We ask at which pressure the minimum direct gap of Na2Te (antifluorite) reaches 2.25 eV, within 0.03 eV. We answer this with PBEsol calculations in Quantum ESPRESSO. Calculations are available only at 0, 2, 4 and 6 GPa.

The first run, at 0 GPa, gives 2.01 eV. A value that is too low results from the first, extreme setting. Only the settings on one side stay in play. 2 GPa follows and gives 2.23 eV. The target, 2.25 eV, is thus met within the tolerance. In total the search took two runs.